At which share of P replaced by As does the volume per atom of LiZnP (half-Heusler) reach 16.901 Å³, within 0.090 Å³? This is answered here by calculations with PBEsol in VASP 6.6.1. For reference, the available settings are 0, 25, 50, 75 and 100 %, and no others.

Starting at 50 %, the calculation gives 16.070 Å³. That lies too low. To see how the value responds, a second run follows at 25 %, giving 15.641 Å³.

A linear estimate from the last two runs puts the target near 98 %. The closest setting that can be used is 100 %, and it gives 16.959 Å³. The value is now close enough to 16.901 Å³, and the search ends after three runs.